The question here is at which strain along [001] under uniaxial stress the minimum direct gap of Si7SnC8 (Cm) reaches 1.59 eV, within 0.02 eV, and calculations with LDA in CP2K 2026.2 are used to answer it. All structures had first been relaxed with PBE, and the present calculations were carried out on these relaxed structures. Only the settings -4.5, -3, -1.5 and 0 % are open to calculation, which means that the value in question has to be located within this fixed set.

Starting at 0 %, one obtains 1.75 eV. The search began at an end of the available settings, where the result proved too high. With every remaining option on the opposite side, the natural next step was −3 %, and it produced 1.59 eV. The run at −3 % gives 1.59 eV, which lies within the tolerance, so −3 % is the answer.